Finding the share of Br replaced by Cl at which Cs2InAgBr6 (Fm-3m) reaches a set band gap

For Cs2InAgBr6 (Fm-3m), find the share of Br replaced by Cl at which the band gap comes to 2.275 eV within 0.050 eV. Each run is a calculation with HSE06 in VASP. The crystal structures were relaxed beforehand with another method, PBEsol. Results can be obtained for 0, 16.7, 66.7, 83.3 and 100 %, and for no other settings.

Run one is made at 83.3 % and gives 1.996 eV. That is too low, and one run alone does not show which way to go, so a second run is made at 100 %. It gives 2.271 eV. Here the result meets the target of 2.275 eV within the tolerance, and the search is finished.